This search covers 11 films that contain rubidium. The goal is an ionisation energy of 6.191 eV, within 0.100 eV. Each candidate is calculated in turn with HSE06@PBE in GPAW 26.7.0. The structures used here come from an earlier relaxation with PBEsol. For reference, the table gives the band gap of all candidates. The numbers are from earlier calculations.

| candidate | crystal structure | film | band gap (eV) |
|---|---|---|---|
| RbC2N3(010) | Pbcm | 9.8 Å | 5.57 |
| RbAuO(110) | I4/mmm | 7.0 Å | 2.90 |
| RbCl(001) | rock salt | 6.5 Å | 6.02 |
| RbH(110) | rock salt | 8.4 Å | 3.06 |
| RbAuO2(100) | Cmcm | 4.7 Å | 3.42 |
| RbF(001) | rock salt | 14.0 Å | 6.81 |
| RbInBr4(010) | P2_1/c | 7.2 Å | 3.81 |
| RbNaLi2O2(100) | Pmn2_1 | 5.2 Å | 2.72 |
| RbInS2(110) | I-42d | 5.2 Å | 3.66 |
| Cs2RbKS6(010) | Cm | 11.4 Å | 2.53 |
| Rb2CaH4(001) | I4/mmm | 21.9 Å | 4.16 |

Earlier results for films that contain rubidium show a trend. Those with a larger band gap mostly have a higher ionisation energy. This trend guides the choice of candidates.

Candidate one is RbNaLi2O2(100). Its calculated ionisation energy is 3.936 eV.

The result is below the target. The next candidate should have a larger band gap. That is Rb2CaH4(001), at 4.16 eV, which gives 4.788 eV.

From a straight line through the last two results, the band gap should be about 6.53 eV. RbF(001), with 6.81 eV, is the nearest one left. It gives 7.460 eV.

A straight line through the last two results puts the target at a band gap of about 5.55 eV. Of the crystals left, RbC2N3(010) comes nearest, with 5.57 eV. It gives 6.960 eV.

The search ends here without a match. Based on the results so far and the rule that guided the search, the wanted crystal should have a band gap between 4.16 eV and 5.57 eV. None of the untried candidates falls in that range. The closest result was that of RbC2N3(010), at 6.960 eV.